# The share of Se replaced by S required for a prescribed lattice parameter b in Zn3CdTeSe3 (Pmm2)

At which share of Se replaced by S does Zn3CdTeSe3 (Pmm2) attain a lattice parameter b of 4.06 Å within 0.01 Å? I address this question with PBE+D3(BJ) in CP2K 2026.2. The settings available to me were 0, 33.3, 66.7, 83.3 and 100 %, and I have no results in between.

I begin at 66.7 %, where I find 4.09 Å. The value lies above the target. With only one point I cannot tell the direction, so I try 33.3 % next and obtain 4.13 Å.

The change moved away from the target. I therefore try 83.3 %, on the opposite side, and obtain 4.06 Å. This matches the target of 4.06 Å within the tolerance, so I stopped the search after three runs.